Which of the crystals that contain sulfur has the wanted mean nearest-neighbour distance

We look for a crystal among 15 crystals that contain sulfur whose mean nearest-neighbour distance is 1.751 Å, to within 0.040 Å. Candidates are calculated one by one with r2SCAN+D4 in the unnamed code.

The mean atomic mass of each candidate is already known and is listed below.

| candidate | structure | mean atomic mass (u) |
|---|---|---|
| AgSbSeS | R3m | 85 |
| ZnGaCuS3 | Cm | 49 |
| Ga2Au2Se3S | P3m1 | 100 |
| RbK5S6 | Amm2 | 39 |
| Mg2SeS | I-42d | 40 |
| Sb2TeSeS | R3m | 96 |
| Be4SO3 | P-43m | 15 |
| NaInS2 | R-3m | 50 |
| AlAgS2 | P6_3/mmc | 50 |
| Ag2SO4 | Fddd | 45 |
| Mg2GaAgS4 | I-42m | 44 |
| AgBiSeS | P2/m | 107 |
| Zn8TeSe3S4 | Pm | 63 |
| H3C4S | P2_1/c | 10 |
| Mg5SeS4 | R3m | 33 |

The choice is guided by what earlier results show for crystals that contain sulfur: where the mean atomic mass is higher, the mean nearest-neighbour distance is mostly larger as well.

Starting with AlAgS2, we obtain 2.364 Å.

Since the result exceeds the target, the next choice is H3C4S, whose mean atomic mass of 10 u is lower. It yields 1.197 Å.

A linear estimate from the last two results points to a mean atomic mass of about 29 u. The closest candidate left is Mg5SeS4, at 33 u. It gives 2.453 Å.

A straight line through the two latest results meets the target at a mean atomic mass of about 20 u, so the next candidate is Be4SO3, at 15 u. It yields 1.747 Å.

This crystal is the one the search was for. It took four runs to find it.